For PdTe2 (CdI2 type), we look for the pressure at which the volume per atom comes to 23.971 Å³ within 0.100 Å³. All runs use PBE and are done in GPAW. Runs can be done at 0, 1.5, 3 and 6 GPa, but not at any setting in between or beyond.

The search begins at 0 GPa, with a result of 25.112 Å³.

Physics helps here: pressure lowers the volume per atom. As the current value is too high, we move to 3 GPa. The result is 23.930 Å³.

That falls close enough to 23.971 Å³, and the search is done.